Which of 10 crystals that contain silicon has a density of states near the Fermi level of 0.128 states/eV per atom, within 0.010 states/eV per atom? The density of states near the Fermi level is calculated for one candidate at a time with r2SCAN+SOC in the unnamed code.

The table lists the volume per atom of each candidate as obtained in earlier calculations.

| candidate | volume per atom (Å³) |
|---|---|
| MoSiC2 (R3m) | 11.6 |
| TiMoSi4 (F222) | 13.7 |
| WSiC2 (R3m) | 11.6 |
| TiTaSi4 (F222) | 14.2 |
| SiSnP2 (I-42d) | 21.7 |
| NbSiC2 (R3m) | 12.3 |
| TiWSi4 (F222) | 13.7 |
| TiNbSi4 (F222) | 14.3 |
| CuSiP2 (I-42d) | 17.7 |
| VSiC2 (R3m) | 10.9 |

Among crystals that contain silicon, a larger volume per atom has mostly gone with a lower density of states near the Fermi level in earlier results. The choice of candidates follows this rule.

The first calculation, of CuSiP2, yields 0.542 states/eV per atom.

Too high, so the search turns to a larger volume per atom, choosing SiSnP2 (21.7 Å³), which gives 0.123 states/eV per atom.

It is thus the crystal sought, found after two runs.